Aim: find the share of P replaced by N at which the volume per atom of AlGa4P5 (Imm2) reaches 20.9 Å³, within 0.5 Å³. Calculations with PBE in VASP answer this. The choice of setting is limited to 0, 20, 60, 80 and 100 %.

Start at 60 %. The run gives 14.8 Å³. The result lies below the target. A second run at 20 % is needed to find the direction. It gives 18.8 Å³. Not far enough yet. Going further, to 0 %, gives 20.9 Å³. This is close enough. The search stops.

The table gives every run in sequence.

```
share replaced (%)	volume per atom (Å³)
60	14.8
20	18.8
0	20.9
```